To find which of 13 crystals that contain molybdenum reaches a volume per atom of 7.1 Å³ (within 0.5 Å³), I calculated candidates one after the other using r2SCAN in VASP 6.6.1. The mean atomic mass was already known for every candidate, as listed below.

| candidate | mean atomic mass (u) |
|---|---|
| MoSn (WC type) | 107.33 |
| MoTe2 (fluorite) | 117.05 |
| PdMo (R-3m) | 101.19 |
| Mo2C (Pbcn) | 67.97 |
| MoS2 (I4_1/amd) | 53.36 |
| Mo3Si (Cu3Au type) | 78.98 |
| MoTe2 (P2_1/m) | 117.05 |
| NaLaMnMoO6 (F-43m) | 40.88 |
| MoP (WC type) | 63.46 |
| Sr2MoNO6 (I4/m) | 38.12 |
| MoH2 (fluorite) | 32.66 |
| PdMo (WC type) | 101.19 |
| MoSe2 (P6_3/mmc) | 84.63 |

Among crystals that contain molybdenum, a higher mean atomic mass has mostly gone with a larger volume per atom in earlier results. That steered which candidate I picked next.

The first candidate was MoP, and its volume per atom came out as 14.4 Å³.

The value was above the target. Going to a lower mean atomic mass meant MoH2, at 32.66 u, which gave 7.1 Å³.

That puts it within the tolerance, so I stopped the search with this crystal.